Goal: find the biaxial strain in its plane at which Bi2Se3 (single layer) has an electron affinity of 4.810 eV (±0.010 eV). All runs used PBEsol in GPAW 26.7.0. Runs are only available at 0, +0.8, +1.6 and +3.2 %.

I started at 0 % and got 4.519 eV.
Since the starting run used an extreme setting and fell short, everything left lies on one side of it. +1.6 % is next and gives 4.675 eV.
Drawing a straight line through the last two results gives about +2.98 %. At +3.2 %, the closest setting, the result is 4.809 eV.
4.809 eV at +3.2 % is close enough to 4.810 eV. That took three runs.